We search 13 crystals of three elements for an effective electron mass of 0.333 mₑ, within 0.020 mₑ. Each candidate needs its own calculation. These use LDA in CP2K. The crystal structures were relaxed beforehand with r2SCAN.

Previous calculations provide the minimum direct gap for all candidates. They are listed in the following table.

```
candidate  structure  minimum direct gap (eV)
K2ZrO3          Pnma                     3.63
ScIn5N6         P31m                     0.66
Al2BP3          P3m1                     0.99
Sc5GaN6        P-6m2                     1.49
ScIn3N4           Pm                     0.71
Ge2SiN4           Cc                     2.83
Zn5Te2Se3        R3m                     0.36
Sc3Al2N5        C2/m                     1.31
AlIn2N3         P3m1                     0.39
Sc7AlN8         Fmm2                     1.27
K2SnCl6        Fm-3m                     2.13
In3BiS6       P2_1/m                     1.43
Cd6Te5S        P-4m2                     0.41
```

Earlier results for crystals of three elements show a trend. Those with a larger minimum direct gap mostly have a larger effective electron mass. We use this to choose the next candidate.

K2ZrO3 is calculated first. Its effective electron mass is 0.517 mₑ.

The result is above the target. The next candidate should have a smaller minimum direct gap. We take Ge2SiN4, whose minimum direct gap is 2.83 eV. It gives 0.329 mₑ.

This crystal meets the tolerance. The search ends after two runs.